**Exercise: choosing among crystals of space group I4/mmm by band gap on the k-point mesh**

Exercise: which of 9 crystals of space group I4/mmm has a band gap on the k-point mesh of 0.4 eV, within 0.1 eV? The band gap on the k-point mesh is calculated with r2SCAN in VASP, one candidate at a time. Before these calculations, the crystal structures were relaxed with PBE+U. Zero stands for any gap under 0.1 eV.

Each candidate's mean atomic mass is available from the start:

| candidate | mean atomic mass (u) |
|---|---|
| Ca2TiCrO6 | 27.6 |
| Sr2FeSb2O6 | 51.9 |
| Y2Mn3Ag2O10 | 42.3 |
| K2LiMnF6 | 25.4 |
| La2V3Tl2O10 | 58.8 |
| Na3Fe2F7 | 26.1 |
| Sr3Mn2O7 | 40.4 |
| Lu4Mn3O12 | 55.6 |
| Ba2CrSO6 | 45.5 |

For crystals of space group I4/mmm, earlier results show that those with a higher mean atomic mass mostly have a smaller band gap on the k-point mesh, so the choice follows mean atomic mass. First, La2V3Tl2O10. Its band gap on the k-point mesh comes out as 0.0 eV. Since the value is too low, Ba2CrSO6 follows, its mean atomic mass being lower at 45.5 u. It yields 0.6 eV. Linear estimate from the last two results: a mean atomic mass of about 49.9 u. The closest remaining candidate is Sr2FeSb2O6, at 51.9 u. It gives 0.0 eV. Solution. To reach 0.4 eV, the wanted crystal would need a mean atomic mass between 45.5 u and 51.9 u, as follows from the results and the search rule. No untried candidate falls in this interval, and the search closes here. The closest value obtained was 0.6 eV, for Ba2CrSO6.